We ask at which share of Te replaced by Se the lattice parameter c of Cd5Te4S (R3m) reaches 17.791 Å, within 0.050 Å. Stillinger-Weber calculations in LAMMPS 22 Jul 2025 answer this. Calculations are available only at 0, 25, 62.5, 75 and 100 %.

At 25 %, the result is 18.334 Å.

This exceeds the target. A single run gives no direction. At 75 %, the result is 17.806 Å. The tolerance is met, and the search ends here.